Calculations with PBEsol in Quantum ESPRESSO were used to determine the share of Ni replaced by Pd for which LaNi5 (P6/mmm) reaches a volume per atom of 17.991 Å³, within 0.200 Å³. Calculations are available only at 0, 20, 60, 80 and 100 %, so the answer is limited to these settings.

A first calculation at 60 % yields 16.336 Å³.

As the result is too low and the direction is not yet known, a second run at 20 % followed, giving 14.532 Å³.

A linear estimate from the last two runs points to about 97 %. We used 100 %, as near to this as possible, and found 17.975 Å³.

The result falls within the tolerance, so no further runs are needed. In total the search took three runs.